This search asks at which share of As replaced by N the Young's modulus of InAs (zinc blende) reaches 67 GPa, within 3 GPa. PET-OMAD-S calculations in UPET answer it. For this question, the data set offers runs at 0, 25, 50, 75 and 100 % and nowhere else.

The first run, at 75 %, gives 92 GPa. The result exceeds the target. To learn which way to move, we add a run at 100 % and get 137 GPa. The last two runs, joined by a straight line, point to about 61 %. The closest available setting, 50 %, gives 87 GPa. A straight line through the two latest runs hits the target at roughly 30 %. At 25 %, the nearest available setting, the result is 77 GPa. The result approaches the target but stops short, so we push on to 0 % and get 68 GPa. This lies within the tolerance, so the search stops.